What biaxial strain in the (0001) plane gives MgCd2S3 (P3m1) the band gap we are after

You wanted to know what biaxial strain in the (0001) plane brings the band gap of MgCd2S3 (P3m1) to 2.84 eV, give or take 0.01 eV. I ran GLLB-SC calculations in GPAW to find out. I should mention that the crystal structures were relaxed beforehand with PBEsol, not with the method used here. I should mention that I'm limited to 0, +1.2, +2.4 and +3.6 %, and runs at any other setting aren't possible.

To begin with I did a run at +1.2 % and got 3.09 eV.

Since the result is above the target and one run says nothing about the direction, I ran a second calculation at +2.4 %, which came to 3.00 eV.

A linear estimate from the last two points puts the target at roughly +4.5 %, so the next run was at +3.6 %, the closest available setting, giving 2.84 eV.

That falls within the tolerance, so no further runs were needed.

In case it's useful, here is the full set of runs, in the order they were done.

\begin{tabular}{lr}
\hline
strain (\%) & band gap (eV) \\
\hline
1.2 & 3.09 \\
2.4 & 3.00 \\
3.6 & 2.84 \\
\hline
\end{tabular}